The density of Zn3As2 (Pn-3m) should reach 6.24 g/cm³, within 0.02 g/cm³. The pressure needed for this is found by PBEsol calculations in GPAW 26.7.0. Calculations are available only at 0, 1.5, 3 and 6 GPa.

Starting at 1.5 GPa, the result is 5.90 g/cm³. The value so far is too low. Since pressure raises the density, the next setting is 6 GPa, which gives 6.23 g/cm³. This satisfies the target within tolerance, and the search ends.